Which thickness of a hydrogen-capped film with (110) faces gives SiGe (zinc blende) an ionisation energy of 4.81 eV, within 0.01 eV? Calculations with HSE06@PBE, carried out in GPAW, settle this. The atomic positions and cell shapes had been optimised with r2SCAN in advance. The accessible settings are limited to 5.9, 7.9, 9.8 and 11.8 Å.

A first run at 5.9 Å gives 5.03 eV. The first run used an extreme setting, and its value was too high. Only settings on one side therefore remain. The next run uses 7.9 Å. It gives 4.89 eV. The right direction is now known, but more is needed. The next run at 9.8 Å gives 4.81 eV. With this value the target is reached within the tolerance. The search is complete.

The complete sequence of runs is given in the table that follows.

| thickness (Å) | ionisation energy (eV) |
|---|---|
| 5.9 | 5.03 |
| 7.9 | 4.89 |
| 9.8 | 4.81 |